Using ABINIT with PBE, the minimum direct gap is calculated for one candidate at a time, to find which of 12 crystals that contain magnesium has a value of 0.5 eV, within 0.1 eV. Earlier calculations give the volume per atom for every candidate, as shown in the following table.

| candidate | volume per atom (Å³) |
|---|---|
| MgZnO2 (R-3m) | 9.9 |
| Mg3BiH3 (Pm-3m) | 21.7 |
| MgZn2TeS2 (P3m1) | 24.2 |
| MgO (wurtzite) | 12.2 |
| MgSiN2 (P3m1) | 11.1 |
| MgS (P6_3mc) | 23.1 |
| Mg3H3N (Pm-3m) | 10.8 |
| MgSiO3 (R3c) | 8.6 |
| MgSe (rock salt) | 20.9 |
| Mg2AsBr (R3m) | 29.9 |
| MgHgTeSe (R3m) | 32.0 |
| MgZn3S4 (Amm2) | 20.9 |

For crystals that contain magnesium, previous calculations suggest that a larger volume per atom usually goes together with a smaller value of the minimum direct gap. The search made use of this trend. The search starts with MgSe, which gives 2.4 eV. This is too high, so the next candidate has a larger volume per atom: Mg2AsBr, with 29.9 Å³. It gives 0.2 eV. The result lies below the target, so MgZn2TeS2 is tried next, as its volume per atom is smaller (24.2 Å³). It gives 0.5 eV. MgZn2TeS2 meets the target with 0.5 eV, after three runs.